Target: a volume per atom of 12.6 Å³, within 0.3 Å³. Candidates: 10 crystals that contain vanadium. Method: rSCAN in GPAW, one calculation at a time. The mean atomic mass of each candidate is already known:

<table>
<tr><th>candidate</th><th>structure</th><th>mean atomic mass (u)</th></tr>
<tr><td>VMo</td><td>CsCl type</td><td>73</td></tr>
<tr><td>VFeBi</td><td>half-Heusler</td><td>105</td></tr>
<tr><td>VFeP</td><td>half-Heusler</td><td>46</td></tr>
<tr><td>VMoN2</td><td>P-3m1</td><td>44</td></tr>
<tr><td>TaVGe4</td><td>Pmc2_1</td><td>87</td></tr>
<tr><td>VZn3</td><td>Cu3Au type</td><td>62</td></tr>
<tr><td>VGa2</td><td>P6_422</td><td>63</td></tr>
<tr><td>Ta2VN3</td><td>P-6m2</td><td>76</td></tr>
<tr><td>VSi2</td><td>P6_422</td><td>36</td></tr>
<tr><td>VC</td><td>rock salt</td><td>31</td></tr>
</table>

For crystals that contain vanadium, a higher mean atomic mass mostly goes with a larger volume per atom. We use this to pick the next candidate.

VGa2 is calculated first. It gives 14.9 Å³. Since the result is too high, the next candidate has a lower mean atomic mass. This is VMoN2, with 44 u. Its result: 9.3 Å³. By a linear estimate the target lies at a mean atomic mass near 55 u. Among those left, VZn3 is closest (62 u). Its result: 13.5 Å³. The result is above the target. So the next pick is VFeP, with a lower mean atomic mass of 46 u. It gives 12.5 Å³. This is the crystal that was sought.